### Finding a crystal with a wanted maximum zone-centre phonon frequency without LO shift among crystals of space group R-3m

Among 12 crystals of space group R-3m, one with a maximum zone-centre phonon frequency without LO shift of 720.68 cm⁻¹, within 20.00 cm⁻¹, is sought. Candidates are calculated one at a time with PBEsol in GPAW. Earlier calculations supply the volume per atom for all candidates, which are listed here.

```
candidate  volume per atom (Å³)
K4CdBi2                  45.495
ZnSiN2                    8.562
CsYSe2                   31.210
Mg6AsP3                  21.868
NaInSe2                  23.704
FePd                     13.351
KIF2                     23.396
LiGaS2                   16.270
Rb4HgP2                  38.948
Al2AsP                   17.050
CdSnS2                   21.665
ZrAlC2                   11.295
```

Among crystals of space group R-3m, a larger volume per atom mostly goes with a lower maximum zone-centre phonon frequency without LO shift, according to earlier results. The choice of candidate follows this.

Calculated first, NaInSe2 gives a maximum zone-centre phonon frequency without LO shift of 201.21 cm⁻¹. The result is too low. Next is ZnSiN2, whose volume per atom is smaller at 8.562 Å³, and it gives 721.93 cm⁻¹. This crystal is the one that was looked for, so the search ends here.